### Selecting among crystals that contain manganese by Young's modulus

Calculations with SevenNet 0.13.0 at the SevenNet-l3i5 level are applied to 13 crystals that contain manganese, one at a time, to find a crystal whose Young's modulus is 198.6 GPa within 5.0 GPa. Previous calculations have established the volume per atom for each candidate, and the table that follows gathers these results.

| candidate | volume per atom (Å³) |
|---|---|
| MnBeSeS (Pmm2) | 20.01 |
| MnZnO2 (P3m1) | 13.24 |
| MnFeNi (P3m1) | 10.47 |
| MnFeNi9Pt (Amm2) | 11.35 |
| HfMnO3 (R-3) | 12.47 |
| Mn3Ni3GeP2 (P-6) | 11.87 |
| Ba3SrMn4O12 (P-3m1) | 13.21 |
| Mn2FeSn (Ama2) | 13.98 |
| MnSbO3 (P6_3/mmc) | 13.50 |
| Hf2Ta3MnSb2 (Pm) | 19.10 |
| La2MnFeSi2 (P-4m2) | 19.83 |
| MnCoNiPb (F-43m) | 14.34 |
| MnAlGaFeF10 (Cm) | 13.01 |

The choice of candidates was guided by earlier results for crystals that contain manganese, in which a larger volume per atom is mostly accompanied by a lower Young's modulus.

The first calculation, for MnFeNi, returns 287.2 GPa. Because the last value is too high, MnCoNiPb is chosen next for its larger volume per atom of 14.34 Å³, yielding 88.8 GPa. On a linear estimate from the two latest results, the target corresponds to a volume per atom of roughly 12.20 Å³, so HfMnO3 (12.47 Å³), the closest of those left, is calculated next and yields 135.7 GPa. Too low a result leads next to MnFeNi9Pt, whose volume per atom of 11.35 Å³ is smaller, and the calculation gives 198.6 GPa. The crystal thus satisfies the requirement, and the search concluded after four runs.